### Reaching a target density in Mo3Sb2 (R-3m) by adjusting the pressure

The question is at which pressure the density of Mo3Sb2 (R-3m) reaches 9.526 g/cm³, within 0.030 g/cm³. Calculations with PBE in VASP are used to answer it. No settings other than 0, 3, 6 and 9 GPa can be run.

The search begins at 0 GPa, which yields 8.935 g/cm³. The value so far is too low. It is known that pressure raises the density. The next run therefore uses 3 GPa, which gives 9.142 g/cm³.

A linear estimate based on the two most recent runs gives about 8.6 GPa. The nearest setting available is 9 GPa, and the result there is 9.508 g/cm³. With this value the target is reached within the tolerance. The search is complete.